The aim is to find the biaxial strain in its plane that brings the film height of In2TeSe (single layer) to 5.35 Å within 0.01 Å. We calculate this with PBEsol in VASP. We compute this quantity only at 0, +0.75, +1.5 and +2.25 %.

We start at 0 % and obtain 5.44 Å. The search starts at one end of the range, where the value turns out too high. The remaining settings all lie on one side, and the run with +0.75 % returns 5.41 Å. The straight line through the two most recent points crosses the target at roughly +2.25 %. Running at +2.25 %, as close as the settings allow, gives 5.34 Å. With this value inside the tolerance around the target of 5.35 Å, the search concludes.

The complete set of runs, in the order we ran them, is as follows.

| strain (%) | height (Å) |
|---|---|
| 0 | 5.44 |
| 0.75 | 5.41 |
| 2.25 | 5.34 |